## Finding the biaxial strain in the (110) plane that gives GaAlP2 (P-4m2) a desired mean nearest-neighbour distance

Suppose we need the mean nearest-neighbour distance of GaAlP2 (P-4m2) to be 2.367 Å, within 0.002 Å. Calculations with PBEsol in VASP tell us which biaxial strain in the (110) plane achieves this. Calculations are available only at the following settings: -1.2, 0, +1.2 and +2.4 %.

We begin at 0 % and obtain 2.361 Å.

With the result too low, we can rely on a simple physical fact: stretching a crystal usually moves its atoms apart. The setting that this suggests next is +1.2 %, and it gives 2.371 Å.

No available setting reaches the target of 2.367 Å within the tolerance. The neighbouring settings 0 % and +1.2 % give results on either side of the target, but both fall outside it. The closest is +1.2 %, with 2.371 Å. A straight line between the two results would reach the target at about +0.7 %.